Which of the indium vacancies has the wanted defect formation energy: work so far

Using PET-OMat-S in UPET, we calculate the defect formation energy of 14 indium vacancies one at a time until we find one at 2.688 eV, within 0.200 eV. Earlier calculations already give the outward shift of the neighbours for every candidate. These values are collected here.

| candidate | crystal structure | defect | mean outward shift of neighbours (Å) |
|---|---|---|---|
| GaInSb2 | R3m | In vacancy, cell of 27 atoms | -0.5 |
| Ga3InAs4 | P-43m | In vacancy, cell of 31 atoms | -0.3 |
| GaIn4Sb5 | I-4 | In vacancy, cell of 29 atoms | -0.4 |
| AlIn3P3N | Amm2 | In vacancy (next to 2 N and 2 P), cell of 31 atoms | 0.2 |
| GaIn3O6 | R3 | In vacancy (site 3 of 3), cell of 39 atoms | 0.2 |
| AlInP2 | P3m1 | In vacancy (site 1 of 2), cell of 31 atoms | -0.2 |
| GaInCdO4 | Imma | In vacancy, cell of 27 atoms | 0.2 |
| ScIn2Cu3O6 | C2/m | In vacancy, cell of 35 atoms | 0.2 |
| AlIn2AsP2 | P3m1 | In vacancy (next to 1 As and 3 P), cell of 23 atoms | -0.2 |
| In7As6P | R3 | In vacancy (site 1 of 3), cell of 27 atoms | -0.2 |
| In6SbAs2P3 | P-4m2 | In vacancy (site 3 of 3), cell of 23 atoms | -0.2 |
| AlGaInP3 | P3m1 | In vacancy, cell of 23 atoms | -0.2 |
| Al3In3P2N4 | P3m1 | In vacancy (site 2 of 3), cell of 35 atoms | -0.4 |
| InAgSe2 | I-42d | In vacancy, cell of 31 atoms | -0.1 |

A useful guide comes from earlier results for indium vacancies: where the outward shift of the neighbours is larger, the defect formation energy is mostly higher as well.

The first candidate is the In vacancy in ScIn2Cu3O6, and its defect formation energy comes out as 4.779 eV.

Too high. We therefore moved to a smaller outward shift of the neighbours and took the In vacancy in InAgSe2, with -0.1 Å. It yields 3.408 eV.

A linear estimate from the two most recent results gives an outward shift of the neighbours of about -0.3 Å. The nearest remaining crystal is the In vacancy in Ga3InAs4, with -0.3 Å, and it gives 2.761 eV.

This crystal is the one we were looking for, so the search stops here.